Strain normal to the plane of GeSnSe2 (R-3m) against biaxial strain in the (11-20) plane, aiming for a target value

This search looks for the biaxial strain in the (11-20) plane giving GeSnSe2 (R-3m) a strain normal to the plane of -0.974 %, with a tolerance of 0.200 %. Each run is a PBE calculation in VASP. We can run at -3, -1.5, +1.5 and +3 % and at no other settings.

First run at -1.5 %: 0.966 %. +3 % was chosen next because a crystal that is stretched in a plane usually gets thinner across it and the last value was too high. It comes out at -1.807 %.

On a straight line through the last two results, the target would lie at about +1.6 %. The nearest setting to hand is +1.5 %. It gives -0.920 %. Inside the tolerance, so no further runs are needed. Three runs in all.